### Matching a required work function within a set of films that contain boron

Using CP2K at the LDA level, I search 12 films that contain boron for a work function of 6.0 eV, with a tolerance of 0.1 eV, calculating one candidate at a time.

The mean nearest-neighbour distance of each candidate is known from earlier calculations and is listed in the table below.

```
candidate,crystal structure,film,mean nearest-neighbour distance (Å)
AlMoB(001),Cmcm,6.2 Å,2.1317
BAs(110),zinc blende,5.1 Å,2.0221
Ga2BSb2As(100),Imm2,5.9 Å,2.2613
ScBSe3(100),I-4m2,5.4 Å,2.2122
Ni2B(100),I4/mcm,7.4 Å,1.9816
Co2MoB4(100),Immm,7.6 Å,1.8931
ZrB12(001),Fm-3m,3.7 Å,1.7317
B6P(10-11),R-3m,9.5 Å,1.7385
MoB(110),I4_1/amd,5.5 Å,2.0233
AlBSb2(11-20),R3m,6.1 Å,2.2283
BP(110),zinc blende,4.8 Å,1.9087
CoB(001),Pnma,5.8 Å,1.8656
```

Since earlier results for films that contain boron mostly pair a larger mean nearest-neighbour distance with a smaller work function, I use the mean nearest-neighbour distance to pick which candidate to try.

A first calculation for BAs(110) yields 5.6 eV.

Too low. A crystal with a smaller mean nearest-neighbour distance comes next, namely BP(110) at 1.9087 Å, which gives 6.0 eV.

I therefore take this crystal as the one I was looking for, since its result meets the target within the tolerance. In total I made two runs.